We want the biaxial strain in the (001) plane at which ScRu (CsCl type) has a volume per atom of 16.900 Å³, to within 0.030 Å³. The runs use PBE in VASP. The available settings are -1.5, -0.75, 0, +0.75 and +1.5 %. There are no runs at any other setting.

First run, at 0 %: 16.588 Å³. The value so far is too low. Since stretching a crystal usually gives it more volume, the next setting to try is +0.75 %, on the side that this points to. It gives 16.744 Å³. A linear estimate from the last two runs gives about +1.50 %. The closest available setting is +1.5 %, and it gives 16.905 Å³. Inside the tolerance. The search finishes after three runs.